### Choosing among crystals that contain gallium to match a set maximum zone-centre phonon frequency without LO shift

Using rev-vdW-DF2 in VASP 6.6.1, we look through 11 crystals that contain gallium one by one for a maximum zone-centre phonon frequency without LO shift of 246 cm⁻¹, within 20 cm⁻¹.

From previous calculations, the mean nearest-neighbour distance of each candidate is as follows.

```
candidate       mean nearest-neighbour distance (Å)
GaInN2 (P3m1)                                 2.006
GaSe (P-6m2)                                  2.469
Ga2TeSe (R3m)                                 2.523
GaBAsN (Amm2)                                 1.685
Ga2SeS (R3m)                                  2.417
GaInSb2 (P3m1)                                2.726
GaSe (C2/m)                                   2.485
Ga4As (P-43m)                                 2.515
GaInSe2 (R3m)                                 2.582
Ga2TeSe (P3m1)                                2.523
GaBAsP (R3m)                                  2.102
```

Earlier results for crystals that contain gallium show that those with a larger mean nearest-neighbour distance mostly have a lower maximum zone-centre phonon frequency without LO shift, which guides the choice.

The search begins with GaSe (P-6m2), giving 297 cm⁻¹. This is above the target, so we move to a crystal with a larger mean nearest-neighbour distance, namely Ga4As (2.515 Å), which gives 239 cm⁻¹. This is the crystal in question, found after two runs.